### Finding the uniaxial strain along z that gives W (bcc) the wanted energy above the undeformed crystal

We seek the uniaxial strain along z at which W (bcc) attains an energy above the undeformed crystal of 2.8 meV/atom to within 0.8 meV/atom, determining it through r2SCAN calculations in the unnamed plane-wave code. In practice this question can only be addressed at +0.5, +1, +1.5, +2, +2.5 and +3 %, since these are the only settings at which runs are possible.

The search begins at +1.5 %, where the result is 5.9 meV/atom. The result so far was too high, and since the energy rises as the crystal is deformed further, the next run used +0.5 %, which gave 0.7 meV/atom. Because the target falls between what was found at +0.5 % and at +1.5 %, the search continues at +1 %, between the two, and obtains 2.7 meV/atom. Since this meets the target of 2.8 meV/atom within the tolerance, the search ended here, having required three runs in all.